This search covers 9 crystals of space group Amm2. It looks for an effective electron mass of 0.364 mₑ, within 0.020 mₑ. Each run is a PBEsol calculation in Quantum ESPRESSO 7.5 for a single candidate. For each candidate, the band gap was calculated earlier. The table below collects these values.

| candidate | band gap (eV) |
|---|---|
| Zr3HfO8 | 4.1 |
| ZrHfGe2O8 | 1.1 |
| Cd2Pb2TeSeS2 | 0.6 |
| Li4Si2PN3 | 0.5 |
| Mg2CrWO8 | 2.6 |
| BaSrZn2S2O2 | 2.2 |
| CaZn2CdO4 | 0.8 |
| Ba2TiSnO6 | 2.2 |
| Ga3AlN4 | 2.2 |

Earlier results for crystals of space group Amm2 show a trend. Those with a larger band gap mostly have a larger effective electron mass. This guides the choice of candidates. First, Li4Si2PN3 is tried. Its effective electron mass is 0.331 mₑ. The last result is too low. A crystal with a larger band gap is next. This is Cd2Pb2TeSeS2, with a band gap of 0.6 eV. It gives 0.358 mₑ. The tolerance is met. This crystal is the result of the search.